Screening crystals of two elements by band gap

Using PBE+D3 in CP2K 2026.2, I calculated the band gap for one candidate at a time, to find which of 10 crystals of two elements reaches 6.908 eV within 0.200 eV.

As a starting point, here are the formation energies of the candidates from earlier calculations.

```
candidate,structure,formation energy (eV/atom)
Sb2Se3,R-3m,-0.26
SrO,rock salt,-2.80
CdCl2,R-3m,-1.18
SiO2,rutile,-2.67
CaCl2,fluorite,-2.55
SrF2,fluorite,-3.96
RbCl,rock salt,-2.15
SiC3,P3m1,0.40
Sb2S3,Pnma,-0.31
Cd3As2,Pn-3m,0.11
```

The search was guided by a trend seen in earlier results for crystals of two elements, namely that a higher formation energy mostly comes with a smaller band gap.

The search began with Cd3As2, which gave 0.000 eV.

As the value was too low, I moved to SrF2, whose formation energy of -3.96 eV/atom is lower. It gave 6.798 eV.

The search can stop here, as this crystal matches the target value, 6.908 eV.